### Finding a target elastic constant C13 among crystals that contain silicon

Among 14 crystals that contain silicon, we seek one whose elastic constant C13 is 59 GPa, to within 5 GPa. Runs in UPET 0.3.1 with PET-MAD-S 1.6 give the elastic constant C13 candidate by candidate.

Earlier calculations supply the mean nearest-neighbour distances listed here for all candidates.

| candidate | mean nearest-neighbour distance (Å) |
|---|---|
| Si7C3 (R3m) | 1.98 |
| ZnSiN2 (R3m) | 1.78 |
| SiSn (P-3m1) | 2.55 |
| TlSiP (R3m) | 2.44 |
| ZrSi4GeN8 (R3m) | 1.86 |
| Cd2SiGeN4 (P3m1) | 1.88 |
| Be2SiSnSb4 (I-4) | 2.51 |
| TiSi4C5 (R3m) | 1.90 |
| Nb6AlSiC4 (P-6m2) | 2.29 |
| Ta2NbSiC4 (P3m1) | 2.01 |
| Y3Ag3SiPb2 (P-62m) | 2.86 |
| V2SiS2N2 (P-6m2) | 2.07 |
| Pt4Si3Ge3 (P-6m2) | 2.50 |
| Si14GePb (P-42m) | 2.39 |

The choice follows a trend seen in earlier results for crystals that contain silicon. Those with a larger mean nearest-neighbour distance mostly have a lower elastic constant C13.

1. For V2SiS2N2, the first candidate, the calculation gives 83 GPa.
2. Since the value is too high, we choose Nb6AlSiC4, whose mean nearest-neighbour distance is larger at 2.29 Å. Its result is 165 GPa.
3. The result for Nb6AlSiC4 moves away from the target, against the rule of thumb, so the mean nearest-neighbour distance does not decide everything. Since the value is too high, we choose Y3Ag3SiPb2, whose mean nearest-neighbour distance is larger at 2.86 Å. Its result is 53 GPa.
4. The result stays under the target. The next candidate, SiSn, has a smaller mean nearest-neighbour distance (2.55 Å) and gives 36 GPa.
5. The rule of thumb fails for SiSn, whose result lies further from the target. Other factors than the mean nearest-neighbour distance matter too. Since the value is too low, we choose Si14GePb, whose mean nearest-neighbour distance is smaller at 2.39 Å. Its result is 56 GPa.

This crystal meets the target of 59 GPa. The search ends after five runs.